For TiTaW2Mo4 (P4/mmm), the mean nearest-neighbour distance depends on the biaxial strain in the (001) plane. The aim is a mean nearest-neighbour distance of 2.734 Å, within 0.001 Å. We calculate it with PBEsol in VASP. Only the settings 0, +0.75, +1.5 and +2.25 % can be computed. Values between them are not available.

The first setting is 0 %. It gives 2.725 Å. The current value is too low. We recall that stretching a crystal usually moves its atoms apart. This points to +1.5 % as the next setting, and the calculation gives 2.743 Å. A straight line through the last two runs reaches the target at about +0.75 %. The nearest available setting is +0.75 %. It gives 2.734 Å. The result is close enough to 2.734 Å. The search is complete after three runs.

The table gives every run from the steps above. Rows follow the order of calculation.

| strain (%) | mean nearest-neighbour distance (Å) |
|---|---|
| 0 | 2.725 |
| 1.5 | 2.743 |
| 0.75 | 2.734 |